This search finds the biaxial strain in the (001) plane for which GaAlN2 (P-4m2) reaches a mean nearest-neighbour distance of 1.9114 Å, with a tolerance of 0.0010 Å. Runs use PBE in Quantum ESPRESSO 7.5. Calculations can be set up at -2, -1, 0, +1 and +2 % and at no other settings.

The search begins at 0 %, with a result of 1.9237 Å. Stretching a crystal usually moves its atoms apart. As the value is too high, −1 % is the next setting to try. It gives 1.9176 Å. A linear estimate from the last two runs puts the target at about −2.0 %. The run at −2 %, the closest setting, gives 1.9115 Å. The target is met within the tolerance, which ends the search.